Searching crystals of space group Pmm2 for a wanted maximum zone-centre phonon frequency without LO shift

Which of 11 crystals of space group Pmm2 has a maximum zone-centre phonon frequency without LO shift of 252.26 cm⁻¹, within 20.00 cm⁻¹? We calculate the maximum zone-centre phonon frequency without LO shift with PBEsol in the unnamed code, one candidate at a time. The table below lists the mean atomic mass of each candidate, which is already known.

```
candidate   mean atomic mass (u)
NbVN2                      42.97
AgPtW2                    167.66
Cd3HgTe3S                 119.08
In6Sb3AsP2                 99.26
BaZr2PbO6                  62.30
HfTiSn2O6                  55.98
AlGa2InSb4                 96.04
La2Al3Sn                   79.58
Ni2SiGe                    54.53
MgZn5Se6                   68.75
BaZr2GeO6                  48.84
```

For crystals of space group Pmm2, earlier results point to an opposite trend: a higher mean atomic mass mostly means a lower maximum zone-centre phonon frequency without LO shift. That trend guides our choice.

The search opens with HfTiSn2O6, whose calculated maximum zone-centre phonon frequency without LO shift is 747.54 cm⁻¹.

The result is above the target. We therefore move to a higher mean atomic mass and try AgPtW2 (167.66 u), which gives 209.89 cm⁻¹.

That is too low, so next we take a crystal with a lower mean atomic mass: Cd3HgTe3S, whose mean atomic mass is 119.08 u. It gives 260.21 cm⁻¹.

After three runs, we have our answer: Cd3HgTe3S, with 260.21 cm⁻¹.